We ask at which biaxial strain in the (010) plane the volume per atom of CdSnO3 (C2/m) reaches 13.90 Å³, within 0.03 Å³, and answer with MACE-MPA-0 calculations in MACE. Here the calculation accepts only a few settings, namely -3, -2, -1 and 0 %.

Our first setting is 0 %. It gives 14.48 Å³. The last value is too high, and stretching a crystal usually gives it more volume. So we step to -1 %, where the calculation returns 14.29 Å³. If we draw a straight line through the last two results, it hits the target near -3.1 %. At -3 %, the nearest setting, we obtain 13.90 Å³. With this value inside the tolerance, the search is complete after three runs.